**Which of the films that contain oxygen reaches the wanted electron affinity**

This search goes through 8 films that contain oxygen until one reaches an electron affinity of 6.348 eV within 0.100 eV. Calculations use MS2 in GPAW, one candidate at a time. Before these calculations, all structures had been relaxed with PBE. The table lists the band gap of each candidate, taken from earlier calculations.

```json
[
  {"candidate": "GeO2(001)", "crystal structure": "P4_2/mnm", "film": "4.4 Å", "band gap (eV)": 0.89},
  {"candidate": "SiCO4(010)", "crystal structure": "–", "film": "8 Å, O at the surface", "band gap (eV)": 6.17},
  {"candidate": "MgO(0001)", "crystal structure": "–", "film": "11 Å, Mg at the surface", "band gap (eV)": 3.59},
  {"candidate": "GaPO4(100)", "crystal structure": "I-4", "film": "10.0 Å", "band gap (eV)": 3.43},
  {"candidate": "Al2O3(11-20)", "crystal structure": "R-3", "film": "9.7 Å", "band gap (eV)": 4.02},
  {"candidate": "Mg3Zn2O5(0001)", "crystal structure": "–", "film": "11 Å, Zn at the surface", "band gap (eV)": 2.12},
  {"candidate": "Si2TeC2O7(010)", "crystal structure": "–", "film": "8 Å, Te at the surface", "band gap (eV)": 1.91},
  {"candidate": "TiGe2O6(001)", "crystal structure": "C2", "film": "17.6 Å", "band gap (eV)": 4.28}
]
```

The choice of candidate follows a trend seen in earlier results for films that contain oxygen: a larger band gap mostly comes with a smaller electron affinity.

The first candidate is SiCO4(010), with an electron affinity of 2.565 eV.

Below the target, so the search turns to a smaller band gap. Si2TeC2O7(010), at 1.91 eV, yields 3.628 eV.

The result is below the target. We move to a smaller band gap and try GeO2(001) (0.89 eV), which gives 6.366 eV.

The search therefore ends here, with this crystal as the one sought.